**Finding the share of K replaced by Rb that gives KNbO3 (R3m) a target band gap**

This page tracks a search for the share of K replaced by Rb that brings the band gap of KNbO3 (R3m) to 2.54 eV within 0.02 eV, with each run done in CP2K 2026.2 at the PBEsol level. Before these calculations, all structures were relaxed with HSE06. The settings open to us are 0, 33.3, 66.7 and 100 %, and no runs are possible in between.

The first run, at 0 %, gives 2.43 eV. Since the extreme setting we began with gave a value that was too low, the search could only proceed in one direction. Running 66.7 % next gave 2.65 eV. The linear estimate from the last two runs is about 33 %. The closest setting we can use is 33.3 %, which yields 2.55 eV. That is close enough to the target of 2.54 eV, and no further runs are needed.